Finding a chosen shear modulus among crystals of four elements

Question: which of 12 crystals of four elements has a shear modulus of 22.94 GPa, within 4.00 GPa? The shear modulus is calculated for one candidate at a time, with PBE in the unnamed plane-wave code.

Listed here: mean nearest-neighbour distance for every candidate, taken from earlier calculations.

| candidate | structure | mean nearest-neighbour distance (Å) |
|---|---|---|
| YSc4AlN6 | C2 | 2.21 |
| KBa3Ru2O9 | P6_3/mmc | 2.14 |
| ZrHfSn2O8 | Pmmm | 2.10 |
| Ca3BAsO3 | P6_3/mmc | 1.98 |
| La2Al3BiO9 | P-3m1 | 2.06 |
| VAu3Se3S | R3m | 2.40 |
| SrHgPI | Pmm2 | 2.86 |
| Al2Ga2Sb3As | Fmm2 | 2.58 |
| BaSrHf2O6 | P4/mmm | 2.25 |
| ScAlIn2N4 | P2/m | 2.21 |
| TaAlPb2O6 | Amm2 | 2.08 |
| NaLaSO | P4/nmm | 2.57 |

Among crystals of four elements, a larger mean nearest-neighbour distance mostly goes with a lower shear modulus, according to earlier results. The choice follows this.

Beginning with ZrHfSn2O8 gives 90.61 GPa. To bring the value down, NaLaSO is chosen (mean nearest-neighbour distance 2.57 Å, larger). Result: 25.55 GPa. Close enough to 22.94 GPa, so this crystal is the answer. Stopped after two runs.